A minimum direct gap of 6.732 eV is wanted, within 0.200 eV. The candidates are 13 crystals of four elements. Each is calculated in turn, with PBE0 in VASP. Before these calculations, the structures had been relaxed with PBEsol. For each candidate, the mean atomic mass is known in advance. The values are as follows.

| candidate | structure | mean atomic mass (u) |
|---|---|---|
| CdHgTeSe | P3m1 | 129.9 |
| ScGaSi2O7 | C2 | 25.7 |
| MgCd2TeS2 | P3m1 | 73.5 |
| ScInSi2O7 | C2 | 29.8 |
| Y2ScAlN4 | Cmmm | 38.2 |
| CsRbGe2I6 | Pm | 112.5 |
| Zn4TeSeS2 | P3m1 | 66.5 |
| Ga6Sb3AsP2 | Pmm2 | 76.7 |
| Ca2ZrTiO6 | P4/mmm | 31.5 |
| CaHfSO2 | P4/mmm | 56.5 |
| Cd2GeSnO6 | R3 | 51.2 |
| Al2In4Sb3P3 | P3m1 | 81.0 |
| Sr2TaAlO6 | R-3 | 47.9 |

Earlier results are available for crystals of four elements. They show that those with a higher mean atomic mass mostly have a smaller minimum direct gap, and the candidates are chosen accordingly.

First, MgCd2TeS2 is calculated. The result is 1.706 eV. This is too low. So a crystal with a lower mean atomic mass is taken next: ScInSi2O7, with 29.8 u. It gives 6.216 eV. The result is too low. A lower mean atomic mass is therefore sought. ScGaSi2O7 is chosen (25.7 u), and it gives 6.860 eV. This is the crystal that was looked for, and the search ends.